The task was to find the share of In replaced by Al at which the lattice parameter a of GaIn2Sb2P (I-4m2) reached 4.300 Å, within 0.008 Å. This was determined with PET-MAD-S 1.6 calculations in UPET. Runs were possible only at 0, 25, 50, 75 and 100 %.

The search started at 0 %, which gave 4.362 Å.
The initial setting was at one end of the range, and the result was too high. All remaining candidates lay on one side of it. The next run used 25 % and gave 4.320 Å.
Moving further in the same direction, a run at 50 % yielded 4.278 Å.
No setting met the tolerance. The target of 4.300 Å lay between the results for the neighbouring settings 25 % and 50 %, but neither result was close enough. The closest was 25 %, with 4.320 Å. Linear interpolation between the two put the target at about 37 %.